### Finding the strain along [001] under uniaxial stress that gives LuVO4 (I4_1/amd) a target density

This section finds the strain along [001] under uniaxial stress that gives LuVO4 (I4_1/amd) a density of 6.32 g/cm³. The tolerance is 0.01 g/cm³. PBEsol calculations in the unnamed plane-wave code are used. The available settings are -1.2, 0, +1.2 and +2.4 %. No other settings can be run.

The search begins at +2.4 %, which gives 6.29 g/cm³.
The current result is too low. It is known that stretching a crystal usually lowers its density. This points to 0 %, which gives 6.35 g/cm³.
A straight line through the last two runs reaches the target at about +1.2 %. The nearest available setting is +1.2 %. It gives 6.32 g/cm³.
This is within the tolerance, so the search ends.

Table of all runs, in the order carried out:

```
strain (%)	density (g/cm³)
2.4	6.29
0	6.35
1.2	6.32
```